## Adjusting pressure to reach a target lattice parameter c in MgAlNi6C2 (P4/mmm)

Target for this search: a lattice parameter c of 7.559 Å for MgAlNi6C2 (P4/mmm), within 0.008 Å, set by choosing the pressure. The runs are done with PBE in SIESTA. The available settings are 0, 5, 10 and 15 GPa, and runs at settings in between are not possible.

A first run at 0 GPa comes out at 7.633 Å. So far the result is too high. It is known that pressure usually shortens the lattice parameters. Following this, the search moves to 5 GPa and obtains 7.561 Å. That is close enough to 7.559 Å, and the search stops after two runs.